The aim is to find the pressure at which the lattice parameter c of H6C14SN2OF2 (P-1) reaches 11.18 Å, within 0.02 Å. Calculations with r2SCAN+D3(BJ) in the unnamed plane-wave code are used to answer this. Runs can be carried out at 0, 1, 2, 3 and 4 GPa, and at no other settings.

The first run, at 0 GPa, gives 11.54 Å. It is known that pressure usually shortens the lattice parameters. With the current value too high, the search therefore continues at 1 GPa, where the result is 11.40 Å. Drawing a straight line through the two most recent results puts the target near 2.6 GPa. The closest setting that can be used, 3 GPa, yields 11.24 Å. A straight line through the last two runs reaches the target at about 3.8 GPa. The nearest available setting is 4 GPa, which gives 11.19 Å. With this value inside the tolerance, no further runs are needed.

In order of execution, the runs are summarized in the table below.

| pressure (GPa) | c (Å) |
|---|---|
| 0 | 11.54 |
| 1 | 11.40 |
| 3 | 11.24 |
| 4 | 11.19 |